## A search among crystals of space group Immm for a given maximum zone-centre phonon frequency without LO shift

Among 13 crystals of space group Immm, a crystal with a maximum zone-centre phonon frequency without LO shift of 582.09 cm⁻¹, within 20.00 cm⁻¹, is sought. Each candidate is calculated in turn with PET-OMat-S using UPET 0.3.1. The table lists the volume per atom of the candidates, as obtained in earlier calculations.

| candidate | volume per atom (Å³) |
|---|---|
| Pt4Ru | 15.206 |
| Sc3In2N5 | 12.141 |
| ZrHf4N5 | 11.746 |
| Ti3CN2 | 9.807 |
| Hf3Ti4N7 | 10.609 |
| Ti3WO8 | 11.116 |
| WB4 | 8.589 |
| Sr3As2 | 40.816 |
| VCu2 | 12.239 |
| Hf4NbN5 | 11.530 |
| Y4InN5 | 14.434 |
| NiCuAu2Sn2 | 18.235 |
| ZnPb2TeSe2 | 27.812 |

Among crystals of space group Immm, those with a larger volume per atom have mostly had a lower maximum zone-centre phonon frequency without LO shift in earlier results, and the search uses this as a guide. The calculation for Ti3CN2, chosen first, gives a maximum zone-centre phonon frequency without LO shift of 650.46 cm⁻¹. With the result too high, the search turns to a larger volume per atom. VCu2, with 12.239 Å³, gives 262.76 cm⁻¹. The linear estimate from the last two results is a volume per atom of about 10.236 Å³. Hf3Ti4N7, with 10.609 Å³, is the nearest remaining candidate. Its result is 567.96 cm⁻¹. This matches the target within the tolerance, so this crystal is the one sought.